With r2SCAN0 in VASP 6.6.1, 10 crystals that contain indium are calculated one at a time until a minimum direct gap within 0.2 eV of 6.2 eV is found. Geometries were taken from a prior relaxation with PBE. The mean atomic mass of each candidate is already known and is listed below.

| candidate | structure | mean atomic mass (u) |
|---|---|---|
| AlGaIn2Sb4 | Pmm2 | 102 |
| Sc3InO6 | Cm | 35 |
| GaInAs2 | P3m1 | 84 |
| Sc2GaInN4 | Cmmm | 41 |
| YSc2InN4 | P4/mmm | 44 |
| La2ScInO6 | R3 | 53 |
| In3SbP2 | Imm2 | 88 |
| Sc2AlInN4 | Cmmm | 36 |
| Sc5InN6 | Cmmm | 35 |
| Sc2AlInN4 | Pmmm | 36 |

Earlier work on crystals that contain indium shows that a higher mean atomic mass is mostly found together with a smaller minimum direct gap, and this is used to direct the search. Candidate 1: Sc2AlInN4 (Pmmm). Result: 3.0 eV. Below target. Next: Sc3InO6, lower mean atomic mass (35 u). Result: 6.3 eV. This is the crystal that was sought, and the search ends.